Search of crystals that contain nickel for a given volume per atom

Target: volume per atom of 11.12 Å³, tolerance 0.20 Å³, among 9 crystals that contain nickel. Volume per atom is computed per candidate, using PBE in VASP 6.6.1.

Available beforehand: mean atomic mass for every candidate.

| candidate | mean atomic mass (u) |
|---|---|
| Ti2Ta2Ni2C (I-4m2) | 83.86 |
| NiPtSi2 (Pmn2_1) | 77.49 |
| Li2CdNi11Bi7 (Pm) | 106.42 |
| TbAl3Ni2 (P6/mmm) | 59.54 |
| Tb3Ga2Ni6 (Im-3m) | 88.04 |
| Zn2CdNi (P4/mmm) | 75.47 |
| FeNiW4P6 (C2/m) | 86.31 |
| AlNiCu2 (P2/m) | 53.19 |
| CoNiSi2 (P4/mmm) | 43.45 |

Guide for the selection: in earlier results for crystals that contain nickel, mean atomic masses and volumes per atom mostly rise together. Run 1, Ti2Ta2Ni2C: 13.70 Å³. Result too high. Next candidate TbAl3Ni2, mean atomic mass 59.54 u, lower than before. Result 15.96 Å³. Against expectation, TbAl3Ni2 lands further from the target. So mean atomic mass is not the only factor. Result too high. Next candidate CoNiSi2, mean atomic mass 43.45 u, lower than before. Result 11.00 Å³. Match found after three runs: this is the crystal that was sought.